Here, 12 crystals that contain silver are candidates. One of them should have a formation energy of −0.448 eV/atom, within 0.070 eV/atom. The candidates are calculated one by one with mBEEF, using VASP 6.6.1.

The table below gives the known mean atomic mass of every candidate.

```
candidate,structure,mean atomic mass (u)
GaAgSnS4,I-4,60.6
GaAgHg2Te4,I-42m,136.1
GaAg2BSe4,I-4,76.5
AgAuO2,R-3m,84.2
AgAu,Pmmn,152.4
InAgSe2,R-3m,95.2
AlAgS2,P6_3/mmc,49.7
GaAg2BSe2S2,C2,64.8
ScAgO2,R-3m,46.2
GaAg2BS4,I-4,53.1
MnAlCdAgO4,I-4,45.8
AgPd,Pmmn,107.1
```

The choice is guided by earlier results for crystals that contain silver. In these, a higher mean atomic mass mostly went with a higher formation energy. The first candidate is InAgSe2. Its formation energy comes out as −0.325 eV/atom. This is too high. So a crystal with a lower mean atomic mass is taken next: AgAuO2, with 84.2 u. It gives 0.024 eV/atom. The result for AgAuO2 moved away from the target. This goes against the rule of thumb. So the mean atomic mass is not all that counts. The search is continued. Since the result was too high, we chose GaAgSnS4, with a lower mean atomic mass (60.6 u). Its result was −0.515 eV/atom. This is the crystal that was looked for, and the search ends.